The aim is a mean nearest-neighbour distance of 2.4421 Å, within 0.0400 Å, among 11 crystals that contain indium. Each candidate gets its own PET-OMat-S calculation in UPET 0.3.1.

Candidates and their known mean atomic mass:

```
candidate             mean atomic mass (u)
Ca4InBi (P4mm)                       80.69
Al2GaInN4 (P3m1)                     36.82
InBr3 (R-3c)                         88.63
GaIn5As3P3 (P3m1)                    80.13
Y2Sc2InN5 (C2/m)                     45.26
In2AsP (Pmc2_1)                      83.88
Mn3InC (Pm-3m)                       58.33
In3AsP2 (Cc)                         80.22
AlGaIn2Sb2As2 (Pmm2)                 89.96
InAg6Sn (P4/mmm)                    110.09
Ga2InAs2P (Imm2)                     72.51
```

Previous data on crystals that contain indium link a higher mean atomic mass to a larger mean nearest-neighbour distance in most cases, and that steers which candidate comes next.

Starting with In3AsP2, the result is 2.5959 Å.

With the value too high, Ga2InAs2P comes next for its lower mean atomic mass of 72.51 u, and it gives 2.4538 Å.

That matches the target within tolerance, and the search ends with this crystal.